### Which pressure gives ZrSnPb2O6 (R3m) the wanted lattice parameter c

The goal is to find the pressure at which the lattice parameter c of ZrSnPb2O6 (R3m) comes to 14.09 Å, give or take 0.01 Å. The tool for this is LDA, run in GPAW. Runs were possible at a fixed set of values, namely 0, 2.5, 5 and 7.5 GPa.

We start at 0 GPa. The result is 14.28 Å.

The result is too high. Basic physics says that pressure usually shortens the lattice parameters. This makes 5 GPa the sensible next setting. It returns 14.09 Å.

That is within the tolerance, so the search ends here.